Here the task is to find, among 13 crystals that contain nickel, a crystal whose mean nearest-neighbour distance is 1.95 Å, with a tolerance of 0.03 Å. Each candidate is calculated separately with rev-vdW-DF2, running VASP.

For every candidate the mean atomic mass is known in advance, as the following table shows.

\begin{tabular}{lrr}
\hline
candidate & structure & mean atomic mass (u) \\
\hline
NiBN2 & P-6m2 & 24.4 \\
NiBr2 & CdI2 type & 72.8 \\
NiPt3O8 & P-3m1 & 64.3 \\
Nb3Ni3Si2GeSn & Pm & 70.2 \\
CoNiSi2 & Pmc2\_1 & 43.4 \\
CoNiSbI & P3m1 & 91.6 \\
NiPb2N2 & I4/mmm & 100.2 \\
NiO2 & P-3m1 & 30.2 \\
CdNiO4 & Amm2 & 39.2 \\
Ni2Si & P6\_3/mmc & 48.5 \\
NiSn3Te4 & R3m & 115.7 \\
Ti2NiMo & P4/mmm & 62.6 \\
CrNiO4 & Amm2 & 29.1 \\
\hline
\end{tabular}

Within crystals that contain nickel, earlier results point to a trend: the mean atomic mass and the mean nearest-neighbour distance mostly increase together. I choose the next candidate with this in mind.

The first candidate is Ti2NiMo. It gives 2.66 Å. Too high, then. I move to NiBN2, whose mean atomic mass is lower at 24.4 u, and get 1.64 Å. From a linear estimate based on the last two results, the target should lie near a mean atomic mass of 36.0 u. The closest remaining candidate is CdNiO4 (39.2 u). It gives 1.96 Å. That meets the target 1.95 Å within the tolerance, so the search ends with this crystal.